**Looking for the right Fermi velocity among crystals of space group Pmm2 that contain platinum**

Here the goal is a Fermi velocity of 2.58 ×10⁵ m/s, to within 0.09 ×10⁵ m/s, and the candidates are 12 crystals of space group Pmm2 that contain platinum. Using PBEsol in GPAW 26.7.0, we calculate them one at a time.

Here is the known mean atomic mass for each candidate:

| candidate | mean atomic mass (u) |
|---|---|
| PtIrW2 | 188.7 |
| CuPtW2 | 156.6 |
| PtRuW2 | 166.0 |
| PdPtTeS | 115.3 |
| FeNi2Pt | 92.1 |
| NiPd2Pt | 116.7 |
| Ti2PdPt | 99.3 |
| CoPtW2 | 155.4 |
| Ni2PdPt | 104.7 |
| FeCo2Pt | 92.2 |
| MnFePdPt | 103.1 |
| CoNi2Pt | 92.8 |

Earlier results for crystals of space group Pmm2 that contain platinum offer a useful guide: those with a higher mean atomic mass mostly have a higher Fermi velocity as well.

CoPtW2 goes first, and its Fermi velocity comes out at 4.51 ×10⁵ m/s. The result is above the target, so we turn to a crystal with a lower mean atomic mass, namely FeCo2Pt (92.2 u), which gives 2.63 ×10⁵ m/s. This is the crystal we were looking for.